Suppose we want a crystal with a density of 5.68 g/cm³, give or take 0.10 g/cm³, among 9 crystals that contain titanium. We calculate the density of the candidates one by one with PBE, using CP2K. To guide the search, we can use the mean atomic mass of each candidate, which is already known and given in the table.

| candidate | structure | mean atomic mass (u) |
|---|---|---|
| ZrTiC2 | P-6m2 | 40.8 |
| ZrHfTiGeO8 | I-4 | 43.2 |
| SrTi2SnO6 | Amm2 | 39.8 |
| TiAl2W | P4/mmm | 71.4 |
| TiGe3O8 | Cmmm | 32.8 |
| Ti2Si3C5 | R3m | 24.0 |
| TiPtSi2 | P4/mmm | 74.8 |
| TiCoAuMo | P4mm | 99.9 |
| TiSnPb2O6 | R3m | 67.7 |

To choose among the candidates, we relied on a trend seen in earlier results for crystals that contain titanium: a higher mean atomic mass mostly goes with a higher density.

First we calculate Ti2Si3C5, which gives 3.46 g/cm³.

The result is below the target. Following the rule of thumb, we turn to a higher mean atomic mass and try ZrHfTiGeO8 (43.2 u), which gives 6.64 g/cm³.

If the result changes linearly with the mean atomic mass through the last two points, the target lies at about 37.4 u. We therefore take SrTi2SnO6, whose mean atomic mass of 39.8 u is the closest left, and get 5.16 g/cm³.

That lies below the target, so we move to ZrTiC2, which has a higher mean atomic mass of 40.8 u. The calculation gives 5.85 g/cm³.

In all, four runs were made. Read together with the rule behind the search, their results put the mean atomic mass of the wanted crystal between 39.8 u and 40.8 u. No remaining candidate has a mean atomic mass in that range, so the search ends without a result. The closest was ZrTiC2, at 5.85 g/cm³.